**Screening crystals of space group P-4m2 by maximum zone-centre phonon frequency without LO shift**

We look for a crystal among 14 crystals of space group P-4m2 with a maximum zone-centre phonon frequency without LO shift of 550.1 cm⁻¹. A deviation of up to 20.0 cm⁻¹ is accepted. Each candidate is calculated separately with UPET at the PET-OMat-S level. Earlier calculations cover the volume per atom of each candidate. The values are collected in this table.

| candidate | volume per atom (Å³) |
|---|---|
| ScTaO4 | 10.82 |
| RbGaCuN2 | 17.85 |
| Ta6AlPt | 17.51 |
| KCuTeN2 | 19.88 |
| AlGa7P8 | 20.87 |
| Y2MnFePb2 | 23.62 |
| La2CuRhSb4 | 25.40 |
| Ni2PBr | 17.53 |
| Hg2TeS | 31.77 |
| BiVO4 | 11.35 |
| YTaO4 | 11.66 |
| Ce4MnFe3Si4 | 18.21 |
| Sc2Cu3Ru3C2 | 13.09 |
| ZnBeS2 | 17.20 |

In earlier results for crystals of space group P-4m2, candidates whose volume per atom is larger mostly have a maximum zone-centre phonon frequency without LO shift that is lower. We rely on this when choosing. For Hg2TeS, the first candidate, we get 193.7 cm⁻¹. The value falls short. KCuTeN2 has a smaller volume per atom, namely 19.88 Å³. We calculate it and get 333.2 cm⁻¹. This is too low. So we pick a crystal with a smaller volume per atom: YTaO4, at 11.66 Å³. It gives 650.0 cm⁻¹. Drawing a straight line through the last two results gives a volume per atom of about 14.25 Å³. We pick Sc2Cu3Ru3C2, whose volume per atom of 13.09 Å³ is closest. It gives 652.8 cm⁻¹. The result for Sc2Cu3Ru3C2 does not follow the trend. The volume per atom is not the only thing that counts. Since the value is too high, we look for a larger volume per atom. Ta6AlPt has 17.51 Å³. It gives 288.9 cm⁻¹. Too low. We move to a smaller volume per atom and try ZnBeS2 (17.20 Å³). The result is 551.1 cm⁻¹. This crystal meets the target of 550.1 cm⁻¹ within the tolerance. We stop here, after six runs.